Task: among 9 crystals of space group I-4, find one with an elastic constant C11 of 153.80 GPa, within 10.00 GPa. I compute one candidate at a time, using MACE-MPA-0 in MACE. From previous calculations, the candidates have the following formation energies:

| candidate | formation energy (eV/atom) |
|---|---|
| ZnAlGaSe4 | -0.75 |
| GaAuGeTe4 | -0.19 |
| ScHf2TaO8 | -3.48 |
| Zn4SiGeO8 | -1.94 |
| Al4AsP3O16 | -2.67 |
| LaHf2TaO8 | -3.47 |
| Li2CdSiSe4 | -0.84 |
| LaTaSi2O8 | -3.00 |
| YHf2TaO8 | -3.51 |

I rely on a trend seen in earlier results for crystals of space group I-4: a higher formation energy usually means a lower elastic constant C11.

Starting with YHf2TaO8: 325.79 GPa. Too high. Moving to a higher formation energy, the next choice is Zn4SiGeO8 (-1.94 eV/atom), which yields 152.72 GPa. That is the crystal sought. I needed two runs to find it.